In this example, the question is at which biaxial strain in the (001) plane the in-plane stress of ZnGeN2 (Pna2_1) reaches -7.737 GPa, within 0.700 GPa. To answer it, we run calculations with PBE+D3 in CP2K 2026.2. You cannot pick any value you like here. Runs are possible at -2, -1, +1 and +2 %, and at no other settings.

At +1 %, the first run comes out at 3.535 GPa. So far the value is too high. Since more stretching needs more tensile stress, the next setting should lie on the side this points to, so we try -2 %. It gives -7.915 GPa. That is within the tolerance of the target, so the search is finished. If we interpolate between the runs, the setting for exactly -7.737 GPa comes out at about -1.95 %.